Share of Li replaced by Mg required for a given lattice parameter a of Li2Fe2AsP (P4mm)

The aim is to find the share of Li replaced by Mg at which Li2Fe2AsP (P4mm) has a lattice parameter a of 3.79 Å, within 0.01 Å. The lattice parameter a is calculated with PET-OMat-S in UPET 0.3.1. For this search, runs are limited to 0, 6.25, 12.5 and 25 %.

At 12.5 %, the first calculation yields 3.77 Å. Since the value is too low and its dependence on the setting is not yet known, a second run is made at 0 %. It gives 3.74 Å.

Fitting a straight line to the last two results puts the target near 20.8 %. The run is made at 25 %, the nearest available setting, and gives 3.79 Å. This meets the target of 3.79 Å within the tolerance, and the search is complete after three runs.